At which pressure does the volume per atom of Ti4AlCoN2 (P-6m2) reach 11.80 Å³, within 0.01 Å³? PBEsol calculations in VASP 6.6.1 answer this. The entries for this crystal cover 0, 1.5, 3 and 4.5 GPa and no other settings.

The first run, at 0 GPa, gives 12.07 Å³. The value so far is too high. Since pressure lowers the volume per atom, the next run uses 1.5 GPa, which gives 11.98 Å³. By linear estimate from the last two runs, the target lies near 4.5 GPa. The run at 4.5 GPa, the closest setting available, gives 11.80 Å³. This value is close enough to 11.80 Å³, so no further runs are needed. Total: three runs.